# Matching a target density within crystals that contain palladium

The task is to find, among 12 crystals that contain palladium, one with a density of 14.8 g/cm³ ± 0.3 g/cm³. The candidates are calculated one after another with PBEsol in GPAW.

The search is guided by the mean atomic mass, which is known for all candidates:

<table>
<tr><th>candidate</th><th>structure</th><th>mean atomic mass (u)</th></tr>
<tr><td>Au3Pd3Sn2</td><td>Amm2</td><td>143</td></tr>
<tr><td>CoPdTeO</td><td>R3m</td><td>77</td></tr>
<tr><td>GaCdPd10As2</td><td>Pmmm</td><td>100</td></tr>
<tr><td>LiPdSn2</td><td>Heusler</td><td>88</td></tr>
<tr><td>BaPdO2</td><td>P4/mmm</td><td>69</td></tr>
<tr><td>V4Pd5Pt3</td><td>C2</td><td>110</td></tr>
<tr><td>CsRbPdIBr5</td><td>Imm2</td><td>95</td></tr>
<tr><td>Cu7Pd</td><td>Pmm2</td><td>69</td></tr>
<tr><td>SrPdPt4</td><td>P-6m2</td><td>162</td></tr>
<tr><td>Ni3Pd</td><td>Cu3Au type</td><td>71</td></tr>
<tr><td>Pd4Si3Ge</td><td>P2_1/m</td><td>73</td></tr>
<tr><td>PdPtGe2</td><td>Pmc2_1</td><td>112</td></tr>
</table>

For crystals that contain palladium, earlier results indicate that a higher mean atomic mass mostly goes with a higher density. The search uses this relation. We start with BaPdO2, which gives 7.3 g/cm³. The value is too low. Moving to a higher mean atomic mass, we calculate SrPdPt4, whose mean atomic mass is 162 u, and obtain 14.8 g/cm³. Its result lies within the tolerance, so this is the crystal that was looked for.